Maximum zone-centre phonon frequency without LO shift across crystals of four elements: finding a match to the target

The search covers 13 crystals of four elements, looking for a maximum zone-centre phonon frequency without LO shift of 248.4 cm⁻¹ within 20.0 cm⁻¹, and each candidate is calculated individually with rev-vdW-DF2 in CP2K 2026.2. For each candidate, the volume per atom is known from previous calculations and is shown below.

| candidate | volume per atom (Å³) |
|---|---|
| LiInSeS (I2_12_12_1) | 24.7 |
| ZrTaNb2N4 (P-6m2) | 11.0 |
| YAl2InN4 (P-42m) | 13.6 |
| GaInSbP (Pmm2) | 28.2 |
| In3SbAsP (Imm2) | 30.7 |
| InBSbN (P3m1) | 17.9 |
| PtSnSe2S2 (P-3m1) | 22.4 |
| TaPtSnS6 (P3m1) | 20.4 |
| HfSnSe2S2 (Pm) | 24.8 |
| GaInSbN (Pmm2) | 21.9 |
| GaInSbAs (Pmm2) | 29.9 |
| SrCaAsI (Pmm2) | 44.5 |
| Ga2InAsP2 (P3m1) | 23.6 |

In earlier results for crystals of four elements, those with a larger volume per atom have mostly had a lower maximum zone-centre phonon frequency without LO shift, and this guides the choice here.

Starting with HfSnSe2S2, the calculation gives 302.0 cm⁻¹. The result is too high, so a crystal whose volume per atom is larger comes next. That is GaInSbP (28.2 Å³), which gives 296.3 cm⁻¹. That is too high, so the next candidate should have a volume per atom that is larger: In3SbAsP, with 30.7 Å³. It gives 274.4 cm⁻¹. Being too high, this calls for a candidate with a volume per atom that is larger. SrCaAsI, at 44.5 Å³, gives 237.1 cm⁻¹. That matches the target of 248.4 cm⁻¹, and the search ends after four runs.